For TeSO6 (R-3), the aim is to find the pressure at which the minimum direct gap comes to 3.07 eV, within 0.01 eV, using HSE06@PBE calculations in GPAW 26.7.0. Before these calculations, all structures were relaxed with PBEsol. Within this work, runs are possible at 0, 1.5, 3 and 4.5 GPa and at no other settings.

Starting at 0 GPa, the calculation gives 2.92 eV. Because the opening run already used the outermost setting and came out too low, the search could move in one direction only. The next run used 1.5 GPa, with the result 3.00 eV. The last two runs, joined by a straight line, place the target at about 2.8 GPa. At 3 GPa, the nearest setting to that, the result is 3.08 eV. This is within the tolerance, so the search ends here.